This section follows a search for the biaxial strain in the (001) plane at which the band gap of Sc2InN3 (I4/mmm) equals 1.31 eV within 0.01 eV, using HSE03 in VASP. Before these calculations, the structures were relaxed with a different method, PBE. We cannot choose the setting freely, because runs are possible only at -1.5, -1, -0.5 and 0 %.

A first calculation at 0 % yields 1.40 eV. Since the first run, made at the end of the range, gave a value that was too high, every setting that could lower it lies on the same side. We take -0.5 % next and find 1.37 eV. From a straight line through the two latest points, the target should lie near -1.50 %. The closest setting available, -1.5 %, yields 1.31 eV. This is within the tolerance of the target, so the search ends here.